Finding the biaxial strain in the (001) plane that gives HfWO4 (Cmmm) the volume per atom we want

Which biaxial strain in the (001) plane gives HfWO4 (Cmmm) a volume per atom of 11.89 Å³, to within 0.03 Å³? We find out by calculating with PBE in CP2K. We can only run calculations at -2.4, -1.2, 0, +1.2 and +2.4 %, so those are the settings we have to work with.

The first run, at +1.2 %, gives 12.14 Å³.

Right now we are too high. Here the physics helps: stretching a crystal usually gives it more volume. That points us to 0 %, which gives 12.01 Å³.

A straight line through our last two results says about −1.1 %. We pick −1.2 %, the setting nearest to it, and get 11.88 Å³.

So −1.2 % is our answer, with 11.88 Å³. It takes three runs to get there.